## Determination of the pressure required for a target shortest interatomic distance in MgSe (rock salt)

The pressure at which the shortest interatomic distance of MgSe (rock salt) reaches 2.694 Å, within 0.005 Å, was determined from r2SCAN calculations performed with the unnamed code. The search is limited to the values -2, -1, 0, 0.9, 2.1, 4.5, 9, 15 and 30 GPa, at which calculations can be performed.

At 0 GPa, a value of 2.736 Å was obtained. The value obtained so far was too high. Since pressure usually brings the atoms closer together, the search moved to 4.5 GPa, which gave 2.682 Å.

The target lies between the results at 0 GPa and 4.5 GPa, so 2.1 GPa was chosen next. It gave 2.709 Å. The search ends without a suitable setting. The target of 2.694 Å lies between the results for the neighbouring settings 2.1 GPa and 4.5 GPa, but neither of them is within the tolerance. The closest result, 2.682 Å, is obtained with 4.5 GPa. Linear interpolation between the two results places the target at approximately 3.43 GPa.